### Finding the share of Ge replaced by Si that gives Ge (diamond) the wanted Young's modulus

At what share of Ge replaced by Si does the Young's modulus of Ge (diamond) come to 131.52 GPa, within 2.00 GPa? This is settled by calculations with VASP using PBE. Only the settings 0, 12.5, 50, 87.5 and 100 % are accessible to the calculations, which restricts the comparison to these points.

A calculation at 12.5 % provides the starting value of 110.38 GPa. Being too low, the value calls for a second run to find the direction, and at 50 % this yields 132.45 GPa. Since this meets the target of 131.52 GPa within the tolerance, the search ended here, having required two runs in all.